For Ni4B3 (Pnma), the pressure is sought at which the mean nearest-neighbour distance comes to 1.9721 Å (within 0.0009 Å). The runs use PBEsol in VASP 6.6.1. Only the settings 0, 3, 6 and 9 GPa are available for runs.

Starting at 0 GPa, the result is 1.9834 Å. 6 GPa is chosen next, because the value is too high and pressure usually brings the atoms closer together. It gives 1.9717 Å. The target 1.9721 Å is met within the tolerance, and the search ends. By interpolation, the setting for exactly 1.9721 Å is about 5.79 GPa.